# Dependence of the density of Cu2GeSe3 (Imm2) on biaxial strain in the (010) plane

For Cu2GeSe3 (Imm2), the biaxial strain in the (010) plane was sought at which the density equals 5.452 g/cm³ to within 0.006 g/cm³, using UPET with PET-OMat-S. Only the settings -1, -0.5, 0, +0.5 and +1 % can be used for the runs.

The first run, at 0 %, gave 5.415 g/cm³. As the result is too low and stretching a crystal usually lowers its density, the search was moved accordingly. With -1 %, 5.480 g/cm³ was obtained.

Joining the last two results by a straight line puts the target at roughly -0.57 %. At -0.5 %, the nearest available setting, the result was 5.448 g/cm³. The required value of 5.452 g/cm³ is reproduced within the tolerance. No further settings were tried.